The aim is to find the pressure at which RbAgI2 (P-3m1) has a minimum optical phonon frequency of 46 cm⁻¹, to within 1 cm⁻¹. I use PBEsol in VASP 6.6.1. Runs are available at 0, 1, 2, 3 and 4 GPa and at no other settings.

I start at 1 GPa and obtain 56 cm⁻¹.

The value is above the target. To find the direction, I run a second point at 0 GPa, which gives 47 cm⁻¹. This result lies within the tolerance of the target, and I stop after two runs.